We are looking for a crystal with a phonon-limited resistivity at 300 K of 21 μΩ cm, give or take 1 μΩ cm, among 8 crystals that contain boron. Each candidate is calculated in turn with PBEsol, using the unnamed plane-wave code. From earlier work, the Drude plasma energy of each candidate is as follows.

| candidate | Drude plasma energy (eV) |
|---|---|
| NiW2B2 (Immm) | 3.476 |
| VB (Cmcm) | 4.173 |
| NbB (Cmcm) | 4.918 |
| TiTaB2 (P4/mmm) | 6.326 |
| RuB2 (P6_3/mmc) | 3.582 |
| HfNbB2 (R-3m) | 6.065 |
| YRh3B (Pm-3m) | 3.849 |
| Ti3AlB (Pm-3m) | 3.310 |

Among crystals that contain boron, a higher Drude plasma energy has mostly gone with a lower phonon-limited resistivity at 300 K in earlier results. The search uses this as a guide.

The first candidate is VB, and its phonon-limited resistivity at 300 K comes out as 9 μΩ cm. As the result is below the target, the next candidate should have a lower Drude plasma energy. Ti3AlB, at 3.310 eV, comes out at 49 μΩ cm. The last two results, joined by a straight line, point to a Drude plasma energy of about 3.914 eV. Running YRh3B (3.849 eV), the nearest remaining, gives 21 μΩ cm. That matches the target of 21 μΩ cm. Search closed after three runs.